Question: which of 11 lead-doped crystals that contain phosphorus reaches a substitution energy of 0.86 eV, within 0.07 eV? I answer it one calculation at a time, with PBE in VASP.

I start from the distances to the site's neighbours calculated earlier for each candidate.

| candidate | crystal structure | defect | mean distance to neighbours (Å) |
|---|---|---|---|
| Al4AsP3 | Amm2 | Pb-doped, cell of 32 atoms | 2.71 |
| Ga4InAs3P2 | R3m | Pb-doped, cell of 40 atoms | 2.72 |
| Al2GaP3 | P3m1 | Pb-doped, cell of 24 atoms | 2.67 |
| Li3PSe4 | I-42m | Pb-doped, cell of 32 atoms | 2.93 |
| In6SbP5 | Pm | Pb-doped, cell of 24 atoms | 2.74 |
| Cu6As2P3Br3 | R3 | Pb-doped, cell of 28 atoms | 2.97 |
| Al4In4Sb3AsP4 | R3m | Pb-doped, cell of 32 atoms | 2.79 |
| TaNbWP3 | P3m1 | Pb-doped, cell of 24 atoms | 2.72 |
| AlInP2 | P3m1 | Pb-doped, cell of 36 atoms | 2.74 |
| GaInSbP | R3m | Pb-doped, cell of 28 atoms | 2.81 |
| AlInSbP | P3m1 | Pb-doped, cell of 36 atoms | 2.85 |

For lead-doped crystals that contain phosphorus, I know from earlier results that the substitution energy is mostly lower when the distance to the site's neighbours is larger. I pick candidates accordingly.

First candidate: Pb-doped AlInP2. Result: 2.00 eV.

That is above the target. Next is Pb-doped GaInSbP, with a larger distance to the site's neighbours of 2.81 Å. Result: 0.85 eV.

So this is the one, and I stop here.